The question addressed is which share of S replaced by O gives SnS2 (Fd-3m) a Young's modulus of 113 GPa to within 2 GPa. The answer comes from a series of MACE-MPA-0 calculations in MACE. Runs are possible only at the following settings: 0, 12.5, 50, 75 and 100 %.

The initial run is made at 12.5 % and returns 68 GPa. This is too low, and a single run does not show which way the setting should move, so a second run follows at 75 %. It gives 86 GPa.

Continuing in the same direction, which proved correct but insufficient, the run at 100 % yields 114 GPa. Since the result falls inside the tolerance, the search is complete after three runs.